Among 9 silicon vacancies, we look for one with a defect formation energy of 12.57 eV, within 0.30 eV. Each candidate is calculated in turn with PBEsol in VASP 6.6.1.

For each candidate, the outward shift of the neighbours is already known from previous calculations:

| candidate | crystal structure | defect | mean outward shift of neighbours (Å) |
|---|---|---|---|
| Si3Sn2 | R3m | Si vacancy (site 2 of 6), cell of 29 atoms | -0.39 |
| WMo2Si6 | C222 | Si vacancy (next to 4 Mo, 5 Si and 1 W), cell of 35 atoms | -0.06 |
| WSi4C5 | R3m | Si vacancy (site 2 of 4), cell of 39 atoms | 0.21 |
| Si5GeC4 | Cm | Si vacancy (site 5 of 5), cell of 29 atoms | 0.00 |
| W4MoSi10 | Immm | Si vacancy (next to 1 Mo, 5 Si and 4 W), cell of 29 atoms | -0.03 |
| SiGe5Sn2 | R3m | Si vacancy, cell of 31 atoms | -0.32 |
| HfSiO4 | Cmmm | Si vacancy, cell of 23 atoms | 0.33 |
| Si3Ge3N8 | R-3m | Si vacancy, cell of 27 atoms | 0.16 |
| Pd4SiGe | P-6 | Si vacancy (site 1 of 2), cell of 35 atoms | 0.03 |

For silicon vacancies, previous calculations show a trend: the outward shift of the neighbours and the defect formation energy mostly rise together. A larger outward shift of the neighbours therefore suggests a higher defect formation energy.

We begin with the Si vacancy in Si3Sn2. Its defect formation energy comes out as 1.68 eV.

The result is below the target. We turn to the Si vacancy in WSi4C5, whose outward shift of the neighbours is larger at 0.21 Å, and obtain 6.79 eV.

Since the value falls short of the target, the Si vacancy in HfSiO4 follows, with a larger outward shift of the neighbours of 0.33 Å. It yields 12.44 eV.

This crystal is therefore the one sought, and the search ends after three runs.